At which biaxial strain in the (0001) plane does the minimum direct gap of NaLiNb2O6 (R3) reach 3.73 eV, within 0.01 eV? Calculations with mBJ in VASP 6.6.1 answer this. All calculations start from crystal structures that PBEsol has already relaxed. Only the settings 0, +1.2, +2.4 and +3.6 % are available for calculation.

At +2.4 %, the calculation returns 3.79 eV.

We are above the target but cannot yet tell which way to move, so the next run uses 0 % and returns 3.90 eV.

A straight line through the last two runs reaches the target at about +3.7 %. The nearest available setting is +3.6 %, and it gives 3.73 eV.

This one is within the tolerance, and the search finishes.